### Thickness of a film with (010) faces as a route to a target band gap in ZnHg3Te2Se2 (Cm)

For ZnHg3Te2Se2 (Cm), we seek the thickness of a film with (010) faces at which the band gap comes to 1.38 eV within 0.04 eV, using PBEsol calculations in VASP. Calculations are available only at 4.4, 6.6, 8.7 and 10.9 Å, so the answer must be chosen from these settings.

In the first run, at 6.6 Å, the value obtained is 0.88 eV.

This is too low, and one run does not show which way to go, so a second run follows at 10.9 Å. It gives 0.55 eV.

Because the value moved the wrong way, the direction is reversed and 4.4 Å is tried, giving 1.41 eV.

The result is within the tolerance, which ends the search after three runs.